I searched 10 crystals of space group R-3 for a mean nearest-neighbour distance of 2.06 Å, allowing 0.01 Å either way, calculating one candidate at a time with MACE-MPA-0+D3(BJ) in MACE. For all candidates the mean atomic mass was known beforehand, as listed here.

```
candidate  mean atomic mass (u)
AlGaBi2O6                    61
Li2TaNbO6                    38
CaSnO3                       41
MgAsSe3                      67
CaSnBi2O6                    67
CaGeO3                       32
CaPbO3                       59
Sr2ScBiO6                    53
La2SnPbO6                    70
ScAlO3                       24
```

I chose candidates using a trend from earlier results for crystals of space group R-3. Within this group, a higher mean atomic mass is mostly accompanied by a larger mean nearest-neighbour distance.

I calculated CaGeO3 first. The result was 1.98 Å.

The result was below the target, so the next run was Li2TaNbO6, with its higher mean atomic mass of 38 u. It gave 1.98 Å.

That is too low, so I moved to a crystal with a higher mean atomic mass: Sr2ScBiO6, at 53 u. It gave 2.18 Å.

A linear estimate from the last two results points to a mean atomic mass of about 44 u. Among those left, CaSnO3 with 41 u comes closest, and its result was 2.12 Å.

After four runs, I stopped the search without a match. Judging from the results so far and the rule that guided the search, the wanted crystal should have a mean atomic mass between 38 u and 41 u, but none of the untried candidates lies in that range. The closest result was that of CaSnO3, at 2.12 Å.